This section searches 11 nitrogen-doped crystals for one whose substitution energy is 1.695 eV, within 0.300 eV. Each candidate is calculated in turn with PBEsol in Quantum ESPRESSO.

For each candidate, the change in volume per atom is already known from earlier calculations and is given below.

| candidate | crystal structure | defect | change in volume (%) |
|---|---|---|---|
| YC2 | I4/mmm | N-doped, cell of 24 atoms | -0.8 |
| LaC2 | I4/mmm | N-doped, cell of 24 atoms | -1.0 |
| KLaTi2O6 | Pmm2 | N-doped, cell of 40 atoms | 0.6 |
| BaSrTi2O6 | Pmm2 | N-doped, cell of 30 atoms | 1.0 |
| Bi2SO2 | I4/mmm | N-doped, cell of 25 atoms | 0.6 |
| C | diamond | N-doped, +0.5% biaxial strain in the (111) plane, cell of 32 atoms | 0.1 |
| TiRu3O8 | Cmmm | N-doped, cell of 24 atoms | -0.1 |
| Nb4C3 | R-3m | N-doped, cell of 28 atoms | -0.2 |
| MgZnCdO3 | P3m1 | N-doped, cell of 24 atoms | 0.0 |
| LaO | rock salt | N-doped, cell of 32 atoms | 0.6 |
| Si3Ge2Sn2C3 | P3m1 | N-doped, cell of 30 atoms | 0.2 |

In earlier results for nitrogen-doped crystals, a higher substitution energy is mostly found together with a larger change in volume per atom. This helps in picking the next candidate.

N-doped MgZnCdO3 is calculated first. Its substitution energy is 4.339 eV. The result lies above the target. The next candidate therefore has a smaller change in volume per atom: N-doped YC2, at -0.8 %, which gives -1.379 eV. The last two results, joined by a straight line, point to a change in volume per atom of about -0.4 %. Running N-doped Nb4C3 (-0.2 %), the nearest remaining, gives -1.427 eV. The result for N-doped Nb4C3 moved away from the target, against the rule of thumb, so the change in volume per atom is not all that counts. The search continues. With the value too low, a candidate with a larger change in volume per atom follows. N-doped TiRu3O8, whose change in volume per atom is -0.1 %, gives 1.749 eV. The crystal therefore meets the condition, and no further candidates need to be checked.